I ask at which isotropic strain the shortest interatomic distance of CsPbBr3 (cubic perovskite) reaches 3.04 Å, within 0.01 Å, and answer it with PBE calculations in the unnamed plane-wave code. I can only run calculations at the following settings: 0, +0.6, +1.2, +1.8, +2.4 and +3 %.

I start at 0 % and obtain 3.00 Å. With the value too low at this point, I use the fact that stretching the lattice lengthens the bonds. Accordingly I run +0.6 % next, which gives 3.02 Å.

On a straight line through the last two runs the target lies at about +1.20 %, so I go to +1.2 %, the nearest setting on offer. It gives 3.04 Å. This is within the tolerance, so I stop here.